This part searches for a value of the biaxial strain in the (010) plane that brings the mean nearest-neighbour distance of ScAlN2 (C2/m) to 2.1234 Å. Results within 0.0010 Å count as a match. The method is PBE, and the program is VASP. The set of possible settings is -1.6, -0.8, 0, +0.8 and +1.6 %, and no others can be run.

The search begins at −1.6 %. Here the result is 2.1057 Å. So far the result is too low. Since stretching a crystal usually moves its atoms apart, the next setting should be −0.8 %. The run with −0.8 % gives 2.1135 Å.

A linear estimate from the last two runs puts the target near +0.22 %. The closest setting I can use is 0 %. The result there is 2.1186 Å. A straight line through the last two runs reaches the target at about +0.75 %. The nearest available setting is +0.8 %. It gives 2.1234 Å. This is within the tolerance. The search is complete.